The question addressed here is which of 8 films with (101) faces that contain silicon has a surface energy of 2.2 J/m², within 0.1 J/m². The surface energy is calculated for one candidate at a time with PET-OMAD-S in UPET 0.3.1. The mean nearest-neighbour distances of the candidates are known from previous calculations and are given below.

```
candidate     crystal structure    film  mean nearest-neighbour distance (Å)
Hf2Si(101)               I4/mcm   8.0 Å                                2.683
CoIrSi4(101)             P4/mmm   6.4 Å                                2.293
TiV4Si3(101)             I4/mcm   4.2 Å                                2.426
NiRuSi4(101)             P4/mmm   6.4 Å                                2.306
CoNiSi4(101)             P4/mmm  12.4 Å                                2.284
WSi2(101)                I4/mmm   5.9 Å                                2.543
Ta2Si(101)               I4/mcm   5.8 Å                                2.551
Nb4CoSi(101)             P4/mcc   3.9 Å                                2.479
```

Among films with (101) faces that contain silicon, previous calculations indicate that a larger mean nearest-neighbour distance generally accompanies a higher surface energy. The search is directed accordingly. Starting with CoIrSi4(101), the calculated surface energy amounts to 1.3 J/m². As the result is too low, WSi2(101) is chosen next, its mean nearest-neighbour distance of 2.543 Å being larger. It produces 2.4 J/m². A linear estimate based on the last two calculations gives a mean nearest-neighbour distance of approximately 2.498 Å. The search continues with Nb4CoSi(101), whose mean nearest-neighbour distance of 2.479 Å is the nearest available, and obtains 2.4 J/m². Because this value is above the target, the next calculation concerns TiV4Si3(101), whose mean nearest-neighbour distance is smaller, at 2.426 Å. It returns 2.3 J/m². This crystal is therefore the one sought, and the search concludes.